# Selecting from crystals of space group R3m by effective electron mass

Using SIESTA with PBE+D3(BJ), we calculate the effective electron mass of 9 crystals of space group R3m, one at a time, until one reaches 0.08 mₑ within 0.02 mₑ. The table below lists the minimum direct gap for every candidate, taken from earlier calculations.

<table>
<tr><th>candidate</th><th>minimum direct gap (eV)</th></tr>
<tr><td>In2SeS</td><td>0.413</td></tr>
<tr><td>AlGa4As5</td><td>0.576</td></tr>
<tr><td>MgSiN2</td><td>1.477</td></tr>
<tr><td>CuAgIBr</td><td>1.044</td></tr>
<tr><td>Al2SeS</td><td>2.498</td></tr>
<tr><td>LuTlPI</td><td>2.329</td></tr>
<tr><td>Ga2SeS</td><td>1.093</td></tr>
<tr><td>RbLuAsI</td><td>2.100</td></tr>
<tr><td>In2NCl</td><td>0.808</td></tr>
</table>

We are guided by a trend from earlier results for crystals of space group R3m: a larger minimum direct gap mostly comes with a larger effective electron mass.

The first result, for LuTlPI, is 0.58 mₑ.

To bring the value down, the search moves to a smaller minimum direct gap and takes In2NCl (0.808 eV), which gives 0.34 mₑ.

The result is above the target. Next is In2SeS, with a smaller minimum direct gap of 0.413 eV, giving 0.09 mₑ.

This crystal fits the search, and no further candidates need to be checked.